Sought here is the biaxial strain in the (010) plane that gives Si3Ge3N8 (C2) a band gap of 3.076 eV within 0.009 eV. The values come from PBEsol in SIESTA. Runs are possible only at -2, -1, 0, +1 and +2 %.

A first calculation at -1 % returns 3.047 eV. With the value below target and no direction yet known, a run at -2 % follows and yields 3.092 eV. Closest to the target of 3.076 eV is -2 %, at 3.092 eV, but it still lies outside the tolerance, as does the other neighbouring setting. The two settings, -2 % and -1 %, bracket the target. A straight line between their results meets it at about -1.6 %.